At which share of Cl replaced by Br does the lattice parameter a of YTaCl8 (P2) reach 6.553 Å, within 0.020 Å? I answer this question with calculations using PBE+D3(BJ) in GPAW. Calculations are available only at the following settings: 0, 37.5, 50, 87.5 and 100 %.

A first calculation at 0 % yields 6.205 Å.

I began at one end of the range of settings, and the result there was too low. All remaining candidates lie on the opposite side, so the second run uses 50 %. It gives 6.379 Å.

The last step went in the right direction but not far enough, so I moved further, to 87.5 %. This gives 6.548 Å.

This meets the target of 6.553 Å within the tolerance, which concludes the search.